The density of Zn2HgSn (F-43m) should come to 9.37 g/cm³, within 0.03 g/cm³. I search over the pressure, with PBEsol in VASP 6.6.1. I have no settings other than 0, 1, 2, 3 and 4 GPa to work with.

First run, at 0 GPa: 9.22 g/cm³. So far the result is too low. I know that pressure raises the density. That points to 2 GPa, and there I got 9.50 g/cm³. A linear estimate gives about 1.1 GPa. I take 1 GPa, the nearest setting, and get 9.36 g/cm³. That is within the tolerance, so I stop here.